Among 11 crystals that contain scandium, the aim is to find one whose effective electron mass equals 0.492 mₑ to within 0.020 mₑ. Candidates are calculated one after another with PBEsol in VASP. The following table reports the band gap of each candidate from earlier calculations.

```
candidate   structure  band gap (eV)
Sc2AlInN4        Cmmm            0.8
ScGaP2O8          P-4            5.0
Sc6AlInN8          Cm            0.4
Rb2ScInSe4      I-42m            2.1
ScAl2InO6       I-42m            1.7
ScGaCu2O4        C2/m            1.3
ScAlGa2Se6         R3            0.7
CaSc2HfO6      P4/mmm            1.7
KScSiO4          P6_3            4.3
NaScHf2O6        Pmm2            3.0
ScAsO4           Cmmm            0.8
```

For crystals that contain scandium, earlier results indicate that the band gap and the effective electron mass mostly rise together: a larger band gap tends to accompany a larger effective electron mass. The choice of candidates follows this. The first candidate is ScAsO4, with an effective electron mass of 0.332 mₑ. Because the result is too low, Rb2ScInSe4 is calculated next. Its band gap of 2.1 eV is larger, and it yields 0.534 mₑ. Too high a value calls for a smaller band gap, so ScAl2InO6 (1.7 eV) follows. It gives 0.513 mₑ. From a linear estimate, the target corresponds to a band gap of about 1.3 eV. The search continues with ScGaCu2O4, whose band gap of 1.3 eV is nearest, and obtains 0.480 mₑ. With this result the search for a crystal matching 0.492 mₑ is complete.